Task: find which of 9 point defects in crystals that contain germanium had a substitution energy of 2.2 eV, within 0.1 eV. The substitution energy was calculated with PBE+D3(BJ) in CP2K, one candidate at a time.

The distance to the site's neighbours of each candidate was already known from earlier calculations:

```
candidate  crystal structure                      defect  mean distance to neighbours (Å)
SiGe                    P3m1  Sn-doped, cell of 36 atoms                             2.55
SiGeSn                  P3m1  As-doped, cell of 24 atoms                             2.64
Si3Ge2C                I-4m2   P-doped, cell of 30 atoms                             2.42
Ge3Sn                   P3m1  Sb-doped, cell of 36 atoms                             2.78
SnGeSiC                  R3m  As-doped, cell of 28 atoms                             2.20
Ge3C                    P3m1  Si-doped, cell of 32 atoms                             2.33
Ge5Sn3                  P3m1  In-doped, cell of 32 atoms                             2.62
Ge                   diamond   C-doped, cell of 32 atoms                             2.10
Ge3N4                  I-43d   C-doped, cell of 28 atoms                             1.91
```

For point defects in crystals that contain germanium, earlier results showed distance to the site's neighbours and substitution energy moving in opposite directions: where the distance to the site's neighbours was larger, the substitution energy was mostly lower. The candidates were chosen accordingly.

The search began with Si-doped Ge3C. Result: −0.1 eV. Below target, so the search went to C-doped Ge3N4, whose distance to the site's neighbours of 1.91 Å is smaller. Result: 2.3 eV. The value fell within the tolerance, so the search ended with this crystal.